For Ga3B2SbAs3N3 (P31m), the lattice parameter c depends on the pressure. The aim is to find the setting that gives 5.5267 Å within a tolerance of 0.0030 Å, and PBEsol calculations in VASP are used for this. The settings at which a calculation may be performed are restricted to 0, 1.5, 3 and 4.5 GPa.

The first run, at 0 GPa, gives 5.5941 Å. It is known that pressure usually shortens the lattice parameters. With the current value too high, the setting is therefore moved to 1.5 GPa, and 5.5694 Å is obtained. Drawing a straight line through the two most recent results places the target at about 4.1 GPa. The calculation is carried out at 4.5 GPa, the setting closest to this, giving 5.5248 Å. The required value, 5.5267 Å, is reproduced within the tolerance, and the search is concluded.